Our task is to locate the strain along [001] under uniaxial stress that brings the volume per atom of TaNbO5 (Pmn2_1) to 14.360 Å³, within 0.007 Å³, by means of PBE calculations in SIESTA. The search is restricted to the settings at which runs can be performed, namely 0, +1, +2 and +3 %.

The first run, at 0 %, gives 14.224 Å³. Because stretching a crystal usually gives it more volume, a result that is too low tells us on which side of the current setting to look. The next run uses +2 % and yields 14.317 Å³. Drawing a straight line through the two most recent points, we expect the target at roughly +2.9 %. The closest setting we can use is +3 %. It gives 14.360 Å³. This value is close enough to 14.360 Å³, and the search is complete after three runs.